Here the question is which of 16 indium-doped crystals reaches a change in volume per atom of 0.768 %, within 0.100 %. We answer it by calculating one candidate after another with LDA in CP2K 2026.2.

For each candidate, earlier calculations already provide the distance to the site's neighbours. The following table summarises these values.

```
candidate    crystal structure                                                                defect  mean distance to neighbours (Å)
ZrSe2                CdI2 type                                            In-doped, cell of 27 atoms                           2.7382
Sc2AlGaN4                  I-4                                            In-doped, cell of 32 atoms                           2.1302
Si3Ge7                     R3m                                            In-doped, cell of 30 atoms                           2.5431
AlGaAsP                   Pmm2                                            In-doped, cell of 32 atoms                           2.5344
Pb2SeS                    R-3m                                            In-doped, cell of 28 atoms                           2.8419
ZnS                zinc blende                                            In-doped, cell of 32 atoms                           2.5755
Si5Sn                    P-3m1                                            In-doped, cell of 36 atoms                           2.6083
Al2CdS4                 spinel                                            In-doped, cell of 28 atoms                           2.5751
NiSnSb2                    R3m                                            In-doped, cell of 28 atoms                           2.9774
ZnGeP2                   I-42d                                            In-doped, cell of 40 atoms                           2.4978
Al2Ga3As2P3                R3m                                            In-doped, cell of 30 atoms                           2.5518
CdH2O2                   P-3m1    In-doped, +1% biaxial strain in the (0001) plane, cell of 30 atoms                           2.2172
Ge2As2Te5                P-3m1                                            In-doped, cell of 36 atoms                           2.9863
SiGeO4                     I-4  In-doped, +2.25% biaxial strain in the (001) plane, cell of 24 atoms                           2.0060
ZnCu2GeS4                I-42m                                            In-doped, cell of 40 atoms                           2.4816
GaAs               zinc blende                                            In-doped, cell of 54 atoms                           2.5639
```

The search draws on a trend among indium-doped crystals: in earlier results, those with a larger distance to the site's neighbours mostly show a smaller change in volume per atom.

The search starts with In-doped ZnGeP2, whose change in volume per atom comes out at 1.417 %. The value lies above the target, and In-doped Si5Sn, with a larger distance to the site's neighbours of 2.6083 Å, comes next. The calculation yields 1.134 %. A linear estimate calls for a distance to the site's neighbours of about 2.7512 Å. The nearest candidate still untried is In-doped ZrSe2, at 2.7382 Å, and its result is 0.756 %. This matches the target of 0.768 %, and the search stops after three runs.